For GeC (P6_3/mmc), the strain along [0001] under uniaxial stress is varied until the minimum direct gap comes within 0.010 eV of 0.955 eV, with each setting calculated in VASP 6.6.1 at the HSE06 level. The geometries are those obtained from an earlier relaxation with r2SCAN+rVV10. Runs are restricted to the settings -3.6, -2.4, -1.2 and 0 %.

Starting at 0 %, the first result is 1.200 eV. With the first run made at a limit of the range and its value too high, settings on only one side are left for consideration. -1.2 % is selected next. The result is 1.119 eV. A linear estimate places the target at about -3.6 %. Since -3.6 % is the nearest setting available, the next run is made there, with a result of 0.953 eV. This is within the tolerance around the target of 0.955 eV, and the search is ended after three runs.